At which biaxial strain in the (001) plane does the density of Na9Sn4 (Cmcm) reach 2.939 g/cm³, within 0.009 g/cm³? r2SCAN calculations in the unnamed code are used to find out. No settings other than 0, +1, +2 and +3 % can be run.

A first calculation at 0 % returns 3.115 g/cm³. Because stretching a crystal usually lowers its density, a value that is too high points to +2 % as the next setting. That run gives 2.999 g/cm³.

A straight line through the last two results puts the target near +3.0 %. We run the nearest available setting, +3 %, and get 2.943 g/cm³. This is within the tolerance, so the search ends after three runs.